The biaxial strain in the (001) plane is sought at which Sc3Al3Ga2P8 (Cmm2) has a mean nearest-neighbour distance of 2.413 Å within 0.001 Å. Each run is a PET-MAD-S 1.6 calculation in UPET 0.3.1. Settings other than -1.6, -0.8, 0, +0.8 and +1.6 % are not available.

A first run at -0.8 % yields 2.408 Å. With the value too low and given that stretching a crystal usually moves its atoms apart, the next run uses 0 %. It gives 2.414 Å. The result is within the tolerance, so the search stops here, after two runs.